### On the pressure needed for a given lattice parameter a in Rb2HgF4 (I4/mmm)

Calculations with PET-OMAD-S in UPET are used to find at which pressure the lattice parameter a of Rb2HgF4 (I4/mmm) comes to 4.5472 Å, within 0.0050 Å. Runs could be performed at 0, 0.5, 1, 1.5 and 2 GPa and at no other settings.

Starting at 0 GPa, the value obtained is 4.5979 Å. Here the value was too high, and pressure usually shortens the lattice parameters. The next setting chosen on that basis was 0.5 GPa, giving 4.5717 Å. The last two runs, joined by a straight line, point to about 0.97 GPa. The closest available setting, 1 GPa, gives 4.5479 Å. The result falls within the tolerance, which concluded the search.